The aim was a Fermi velocity of 6.828 ×10⁵ m/s for SrCuO2 (P4/mmm), within 0.005 ×10⁵ m/s, by adjusting the strain along [001] under uniaxial stress. All runs were rMS-RPBEl calculations in VASP 6.6.1. The calculations can only be run at -1.5, -0.75, 0, +0.75 and +1.5 %.

The first run, at 0 %, gave 6.852 ×10⁵ m/s.

That is above the target. To see which way the value moves, a second run was needed, and at +1.5 % it gave 6.898 ×10⁵ m/s.

Going by a straight line through the two most recent runs, the target should lie near −0.78 %. I used the nearest available setting, −0.75 %, which gave 6.826 ×10⁵ m/s.

That falls within the tolerance, so no further runs were needed.